This part records a search among 10 crystals that contain magnesium for a band gap of 1.458 eV, within 0.200 eV. Each candidate was calculated on its own with TPSS in VASP. The structures used here had already been relaxed with r2SCAN. Here are the candidates with their mean atomic mass, which I had before the search.

```
candidate            mean atomic mass (u)
Mg4TiSiO8 (P3m1)                     21.5
MgZnTe2 (P3m1)                       86.2
LaYMgO4 (I4mm)                       45.2
MgNi4S6 (R-3)                        41.0
Mg4Zn2CoNiF16 (P-1)                  27.1
MgCdPb2As4 (I-4)                    106.4
Mg2Cu3O5 (Imm2)                      31.9
MgMn4S6 (R-3)                        39.7
MgSiP2O8 (Amm2)                      20.2
MgAgP (P4/nmm)                       54.4
```

For crystals that contain magnesium, the earlier data suggest a pattern: the mean atomic mass and the band gap mostly move in opposite directions. So when I needed a smaller band gap, I looked at candidates with a higher mean atomic mass.

The first candidate was MgAgP. Its band gap came out as 0.000 eV.

To bring the value up, I turned to a crystal with a lower mean atomic mass. That was Mg2Cu3O5, at 31.9 u, which gave 0.000 eV.

Since the result was too low, the next candidate needed a lower mean atomic mass. I chose MgSiP2O8, with 20.2 u, and got 3.812 eV.

Following a straight line through the last two results leads to a mean atomic mass of about 27.4 u. I ran Mg4Zn2CoNiF16, the nearest remaining candidate at 27.1 u, and obtained 1.537 eV.

Since this result is within the tolerance, I stopped here. This is the crystal the search was for.